Tuning C (P6_3/mmc) to a wanted mean nearest-neighbour distance by varying the biaxial strain in the (0001) plane

We want the biaxial strain in the (0001) plane at which C (P6_3/mmc) has a mean nearest-neighbour distance of 1.4346 Å, give or take 0.0010 Å. The runs below use LDA in SIESTA. The choice is limited to -1, -0.5, 0, +0.5 and +1 %, so any answer has to be one of those.

The first run, at 0 %, gives 1.4280 Å. The value so far is too low. Since stretching a crystal usually moves its atoms apart, the next setting to try is +0.5 %, and that gives 1.4351 Å. That is within the tolerance, so the search stops here. For exactly 1.4346 Å, interpolation between the runs gives about +0.465 %.